**Finding the strain along [11-20] under uniaxial stress that gives MnCo (R-3m) a chosen transverse strain**

At which strain along [11-20] under uniaxial stress does the transverse strain of MnCo (R-3m) reach 0.54 %, within 0.04 %? We answer this with PBE calculations in the unnamed code. We can run the calculation only at -2, -1, +1 and +2 %.

The search opens with a run at +1 %. It yields -0.25 %. So far the value is too low. Given that a crystal that is stretched in one direction usually shrinks across it, the search turns to -2 %, where the calculation yields 0.51 %. This meets the target 0.54 % within the tolerance and ends the search after two runs.